**Finding the biaxial strain in the (100) plane that gives ReSnTe2S2 (Imm2) a chosen density**

The question here is which biaxial strain in the (100) plane sets the density of ReSnTe2S2 (Imm2) to 6.15 g/cm³, within 0.01 g/cm³, and we answer it with r2SCAN calculations in VASP. Calculations are possible at -0.5, 0, +0.5 and +1 % and at no intermediate or further settings.

We start at 0 % and obtain 6.17 g/cm³. So far the result is too high, and stretching a crystal usually lowers its density. The search therefore continues with +0.5 % and obtains 6.12 g/cm³. Since 0 % and +0.5 % are adjacent settings whose results lie on either side of 6.15 g/cm³, and neither lies within the tolerance, the search stops here. It reports 0 % as the closest, with 6.17 g/cm³, and estimates from a straight line that the target corresponds to about +0.20 %.